## Screening crystals of space group C222 for a target Debye temperature

The aim is to identify which of 8 crystals of space group C222 has a Debye temperature of 445.1 K, within 20.0 K. The Debye temperature is calculated for one candidate at a time, using PET-OMat-S in UPET.

For all candidates, the mean nearest-neighbour distance has already been calculated. The values are collected below.

| candidate | mean nearest-neighbour distance (Å) |
|---|---|
| AgAuSn8 | 2.921 |
| W2MoSi6 | 2.568 |
| Hf8C5N | 2.269 |
| Zr3TaSi8 | 2.624 |
| Ti2NbGe6 | 2.669 |
| Ta2NbSi6 | 2.588 |
| NiAgSn8 | 2.754 |
| TiNb2Si6 | 2.573 |

Previous calculations on crystals of space group C222 show a tendency for the Debye temperature to be lower when the mean nearest-neighbour distance is larger. This tendency informs the choice of the next candidate.

The first calculation is carried out for TiNb2Si6 and yields a Debye temperature of 647.6 K.

The target has been exceeded, which calls for a larger mean nearest-neighbour distance. The next candidate is Ti2NbGe6, with 2.669 Å, and the result is 431.2 K.

This crystal is therefore the one sought, and the search ends after two runs.